## Tuning the lattice parameter c of SrZrTi2O6 (P4/mmm) through the pressure

We want the pressure at which SrZrTi2O6 (P4/mmm) has a lattice parameter c of 7.610 Å, give or take 0.009 Å. To find it we run MACE-MPA-0 calculations with MACE. We're limited here, because the only settings available for a run are 0, 4, 8, 12 and 16 GPa.

Our opening run at 0 GPa yields 7.747 Å. The value so far is too high, and since pressure usually shortens the lattice parameters, the next setting to try is 4 GPa, which gives 7.697 Å.

The linear estimate from the last two runs is about 11.0 GPa. We take 12 GPa, as close as we can get, which gives 7.612 Å. That result is within the tolerance, and the search ends.